Among 11 crystals that contain aluminium, which one comes to an elastic constant C12 of 35.69 GPa, within 5.00 GPa? To find out, revPBE+D3(BJ) calculations are run in CP2K 2026.2, one crystal at a time.

Earlier calculations give the following values of volume per atom for the candidates.

| candidate | volume per atom (Å³) |
|---|---|
| AlN (wurtzite) | 10.17 |
| AlBSb2 (P-4m2) | 22.84 |
| Al2AsP (R3m) | 20.90 |
| AlSb (wurtzite) | 28.47 |
| AlInO3 (R32) | 10.72 |
| AlIn2Sb3 (P3m1) | 32.45 |
| AlP (rock salt) | 15.19 |
| AlN (rock salt) | 7.99 |
| AlIn2As3 (P3m1) | 26.07 |
| Al3As2P (P3m1) | 21.33 |
| InAlSb2 (P-4m2) | 31.33 |

In previous results for crystals that contain aluminium, the elastic constant C12 is mostly lower when the volume per atom is larger. That trend guides which candidate to try. The search begins with AlN (wurtzite), whose elastic constant C12 is 137.86 GPa. Since the value lies above the target, we take AlIn2As3, whose volume per atom is larger at 26.07 Å³. Its result is 41.98 GPa. The linear estimate from the last two results is a volume per atom of about 27.11 Å³. The closest remaining candidate is AlSb (28.47 Å³). It gives 40.43 GPa. This crystal is the one that was looked for, so the search stops here.